**Controlling the maximum atomic spin moment of Fe5Co3Ni2 (Cmmm) by biaxial strain in the (001) plane**

For Fe5Co3Ni2 (Cmmm), we seek the biaxial strain in the (001) plane at which the maximum atomic spin moment comes to 2.583 μB within 0.007 μB, using PBEsol calculations in GPAW. Calculations are available only at -1, 0, +1 and +2 %, so the answer must be chosen from these settings.

A first calculation at 0 % yields 2.504 μB. The value is too low so far, and the direction of change is not yet known, so -1 % is tried next. The result is 2.444 μB.

From a linear estimate based on the last two runs, the target should lie near +1.3 %. The run at +1 %, the nearest available setting, gives 2.546 μB. A linear estimate places the target at about +1.7 %. At +2 %, the nearest available setting, the result is 2.581 μB. This agrees with the target of 2.583 μB within the tolerance, so the search ends after four runs.